For Cd5Se2S3 (R3m), the strain along [0001] under uniaxial stress giving a volume per atom of 26.202 Å³, within 0.010 Å³, is located through PBEsol calculations in VASP. Calculations can be set up at -0.75, 0, +0.75 and +1.5 % and at no other settings.

At 0 %, the result is 26.134 Å³.

Stretching a crystal usually gives it more volume. As the value is too low, +0.75 % is the next setting to try. It gives 26.205 Å³.

With this result inside the tolerance, the search ends. It took two runs.